Calculations with PBE in SIESTA are used to find the biaxial strain in the (001) plane at which the strain normal to the plane of Co3Ni2Si10 (C2/m) comes to -1.13 %, within 0.20 %. Calculations can be run only at the settings -2.4, -1.2, +1.2 and +2.4 %, so the answer has to be taken from among these values.

At -2.4 %, the first run yields 2.47 %.

Here the value is too high, and a crystal that is stretched in a plane usually gets thinner across it. This points to +1.2 % as the next setting, which yields -1.11 %. This meets the target of -1.13 % within the tolerance, and no further runs are needed.